Finding a given effective electron mass among crystals that contain silver

Among 10 crystals that contain silver, the aim is one with an effective electron mass of 0.56 mₑ, within 0.03 mₑ. Candidates are calculated one after another with PBE in Quantum ESPRESSO.

Previous calculations provide the band gap for all candidates, as follows:

| candidate | band gap (eV) |
|---|---|
| AgBF4 (Cmcm) | 3.13 |
| NaAgCl2 (P3m1) | 1.97 |
| CsAgF2 (P4/mmm) | 1.55 |
| AlAgTe2 (I-42d) | 1.03 |
| Li4AgCl5 (I4/mmm) | 1.83 |
| Ag2SiF6 (Fm-3m) | 2.40 |
| Ti2AgSbO6 (R3) | 2.20 |
| Li4AgCl5 (R-3m) | 3.21 |
| Sr2GaAgO4 (P4/mmm) | 1.43 |
| In2Ag3BiO6 (C2/m) | 1.79 |

For crystals that contain silver, earlier results show a larger effective electron mass mostly in those with a larger band gap. The search follows this.

First candidate: NaAgCl2, giving 0.40 mₑ.

Below the target. Ag2SiF6 has a larger band gap, 2.40 eV, and gives 0.51 mₑ.

Too low. I moved to a larger band gap with AgBF4 (3.13 eV), which gives 0.66 mₑ.

The search is finished without a match. Going by the results so far and the rule that guided the search, the band gap of the wanted crystal should lie between 2.40 eV and 3.13 eV, and none of the untried candidates lies in that range. The closest result was that of Ag2SiF6, at 0.51 mₑ. This took three runs in total.